Among 17 crystals that contain carbon, a crystal with a minimum optical phonon frequency of 109.99 cm⁻¹ ± 7.00 cm⁻¹ is sought. Candidates are calculated one by one with PBEsol in VASP 6.6.1.

Table: volume per atom of the candidates, from earlier calculations.

```
candidate,structure,volume per atom (Å³)
Ta2VC3,I4/mmm,10.39
MgSnSeC,R3m,21.60
Ti2VC3,I4/mmm,9.49
Ca2Sc2As2C,P-6m2,22.67
SiC,P-3m1,10.66
Sc2BC2,I4/mmm,11.57
Hf2CO,R-3m,11.88
VC,WC type,9.05
LaB2C2,P4/mbm,11.33
Sc3ZnC,Pm-3m,17.76
Hf3CN2,P-3m1,11.63
TaNb2CN2,Amm2,10.84
ScAlCO,P6_3mc,11.52
ZrVCN,R3m,10.40
Sc3AlC,Pm-3m,17.88
Zr4P4C,I4/mmm,23.63
NbWCN,Pmm2,10.49
```

Earlier results for crystals that contain carbon show that those with a larger volume per atom mostly have a lower minimum optical phonon frequency. This guides the choice of candidates.

First, Ca2Sc2As2C is calculated, giving 77.15 cm⁻¹. Too low. Moving to a smaller volume per atom, MgSnSeC (21.60 Å³) is calculated next and gives 96.80 cm⁻¹. The value is below the target. The next candidate, Sc3ZnC, has a smaller volume per atom (17.76 Å³) and gives 111.63 cm⁻¹. With a deviation from 109.99 cm⁻¹ inside the tolerance, this crystal is the one sought.